At which pressure does the mean nearest-neighbour distance of NbVS4 (Cmmm) come to 2.3406 Å, within 0.0030 Å? This is answered with calculations using PET-OMat-S in UPET. At settings other than 0, 2, 4 and 8 GPa, no runs could be done.

A first run at 2 GPa results in 2.3593 Å.
Up to this point the value was too high. It is known that pressure usually brings the atoms closer together, so the search moved to 8 GPa and obtained 2.3114 Å.
A linear estimate based on the last two runs points to about 4.3 GPa. We therefore run at 4 GPa, the closest available setting, and obtain 2.3416 Å.
The result lies close enough to 2.3406 Å to count as a match, and the search stopped here.